The defect formation energy of lithium vacancies and the search for a target value

This section identifies which of 13 lithium vacancies has a defect formation energy of 3.477 eV, within 0.200 eV. We calculated candidates one by one with PBE in Quantum ESPRESSO.

Earlier calculations give the outward shift of the neighbours of every candidate. These values are listed below.

| candidate | crystal structure | defect | mean outward shift of neighbours (Å) |
|---|---|---|---|
| LiAl2Ir | Heusler | Li vacancy, cell of 31 atoms | -0.10 |
| Li2O | antifluorite | Li vacancy, cell of 47 atoms | 0.13 |
| Na2LiF3 | P-3m1 | Li vacancy, cell of 23 atoms | 0.15 |
| NaLiO | P6_3/mmc | Li vacancy, cell of 23 atoms | 0.13 |
| LiYS2 | R-3m | Li vacancy, cell of 27 atoms | 0.07 |
| Li5Bi | R32 | Li vacancy (next to 3 Bi and 9 Li), cell of 23 atoms | -0.04 |
| LiAlS2 | P3m1 | Li vacancy, cell of 35 atoms | -0.18 |
| LiIO3 | P6_3 | Li vacancy, cell of 29 atoms | 0.15 |
| LiNbO3 | R3c | Li vacancy, cell of 39 atoms | 0.11 |
| Li2AuGe | F-43m | Li vacancy (next to 4 Ge and 4 Li), cell of 31 atoms | -0.15 |
| LiTaO3 | R3c | Li vacancy, cell of 39 atoms | 0.11 |
| LiO | P6_3/mmc | Li vacancy (site 2 of 2), cell of 31 atoms | 0.01 |
| NaLiNb2O6 | R3 | Li vacancy, cell of 39 atoms | 0.12 |

We guided the choice by a trend seen in earlier results for lithium vacancies. Those with a larger outward shift of the neighbours mostly show a higher defect formation energy.

For the Li vacancy in LiAlS2, the first candidate, the defect formation energy is 3.239 eV.

To raise the result, we chose the Li vacancy in Li2AuGe, whose outward shift of the neighbours is larger (-0.15 Å). This gives 0.919 eV.

The result for the Li vacancy in Li2AuGe runs against the expected trend. So the outward shift of the neighbours does not fully determine the outcome. To raise the result, we chose the Li vacancy in LiO, whose outward shift of the neighbours is larger (0.01 Å). This gives 0.445 eV.

For the Li vacancy in LiO, the value went the wrong way. The outward shift of the neighbours alone does not decide the result. To raise the result, we chose the Li vacancy in Na2LiF3, whose outward shift of the neighbours is larger (0.15 Å). This gives 6.492 eV.

A linear estimate places the target near an outward shift of the neighbours of 0.08 Å. The closest remaining candidate is the Li vacancy in LiYS2, with 0.07 Å, which gives 3.438 eV.

The result lies within the tolerance. This crystal is the one sought for a target of 3.477 eV, found after five runs.